The question is at which pressure the lattice parameter a of NaAuC2N2 (R-3) reaches 5.82 Å, within 0.03 Å. Calculations with PBEsol in Quantum ESPRESSO answer it. Runs are available only at 0, 2.5, 5 and 7.5 GPa.

At 0 GPa, the first run gives 6.42 Å. The result so far is too high. Since pressure usually shortens the lattice parameters, the next setting is 2.5 GPa. It gives 6.13 Å.

A straight line through the last two points crosses the target at about 5.2 GPa. The run at 5 GPa, the nearest setting, gives 5.95 Å. A linear estimate from the last two runs puts the target near 6.8 GPa. The closest available setting is 7.5 GPa, which gives 5.83 Å. With this, the target is reached. Four runs were needed in total.